For Ge2SeS (Pmc2_1), the goal is a mean nearest-neighbour distance of 2.483 Å within 0.001 Å, and the biaxial strain in the (001) plane that gives it is sought through rev-vdW-DF2 calculations in VASP 6.6.1. Runs are possible at -1.5, 0, +1.5 and +3 % only, so the answer has to be one of these settings.

The first run, at 0 %, gives 2.487 Å. So far the result is too high, and because stretching a crystal usually moves its atoms apart, the search moves to −1.5 %. There the calculation gives 2.482 Å. That result lies close enough to 2.483 Å, so no further run is needed. Exactly 2.483 Å would, by interpolation between the runs, correspond to about −1.20 %.